# Selecting from crystals of space group F-43m by degree of spin polarisation near the Fermi level

We search among 10 crystals of space group F-43m for one with a degree of spin polarisation near the Fermi level of 18.6 % within 3.0 %, computing one candidate after the other with LDA in FLEUR. A relaxation with PBEsol provides the crystal structures used here.

The mean atomic mass is known beforehand for every candidate, as the table shows.

| candidate | mean atomic mass (u) |
|---|---|
| MnFeAgGe | 73 |
| Fe2NiSi | 50 |
| MnNiRhSn | 84 |
| MnNiAgGe | 74 |
| TaCoW2 | 152 |
| LiDyPd4 | 99 |
| MnCoRhGe | 72 |
| MnAgPtGe | 108 |
| Mn2CoGe | 60 |
| MnCoAgGe | 74 |

Among crystals of space group F-43m, a higher mean atomic mass mostly goes with a lower degree of spin polarisation near the Fermi level, according to earlier results. This guides our choice of candidates. First we compute Fe2NiSi and find a degree of spin polarisation near the Fermi level of 48.3 %. The value lies above the target, so the next candidate has a higher mean atomic mass: MnNiAgGe at 74 u, giving 5.4 %. Fitting a straight line to the last two results places the target at a mean atomic mass of about 67 u. MnCoRhGe, at 72 u, is the closest of those left, and its result is 33.0 %. Since the value is too high, we choose MnFeAgGe, with a higher mean atomic mass of 73 u, and obtain 19.6 %. That matches the target 18.6 % within the tolerance, and the search stops at this crystal after four runs.